This search looks for the biaxial strain in the (001) plane at which the band gap of CaZnSn2O4 (I4mm) hits 1.674 eV to within 0.008 eV, using PBE+D3(BJ) as implemented in VASP. Only -2, -1, 0, +1 and +2 % are available as settings for a run.

At 0 % the result is 1.585 eV.

Too low, but one point says nothing about the direction. A second run at +2 % gives 1.513 eV.

The linear estimate from the two latest results is about -2.5 %. At -2 %, the nearest available setting, the result is 1.675 eV.

This is close enough to the target of 1.674 eV, and the search stops after three runs.

The table below collects every run mentioned so far, kept in the order it was carried out.

| strain (%) | band gap (eV) |
|---|---|
| 0 | 1.585 |
| 2 | 1.513 |
| -2 | 1.675 |